The target was an elastic constant C33 of 595.72 GPa, within 20.00 GPa, among 10 crystals of space group P3m1. Calculations used SevenNet-0 in SevenNet, one candidate at a time. For reference, the candidates' volumes per atom from earlier calculations were as follows.

| candidate | volume per atom (Å³) |
|---|---|
| AlGaB2N4 | 8.48 |
| MnFe2Ni | 10.71 |
| Zn2Hg2SeS3 | 24.31 |
| Al6Sb5As | 29.06 |
| GaInCuAgO4 | 13.37 |
| InAuPdSn | 21.98 |
| GdScO3 | 12.98 |
| Cd3HgSeS3 | 27.33 |
| LaScO3 | 14.26 |
| CoNiRuGe6 | 16.15 |

Among crystals of space group P3m1, a larger volume per atom had mostly gone with a lower elastic constant C33 in earlier results. The search used this as a guide, within crystals of space group P3m1 only. For Al6Sb5As, the first candidate, the result was 84.55 GPa. Too low. A smaller volume per atom was sought, and MnFe2Ni, at 10.71 Å³, gave 509.93 GPa. Since the value fell short of the target, AlGaB2N4 was chosen for its smaller volume per atom of 8.48 Å³. Its result was 593.65 GPa. After three runs, AlGaB2N4 gave 593.65 GPa, meeting the target of 595.72 GPa.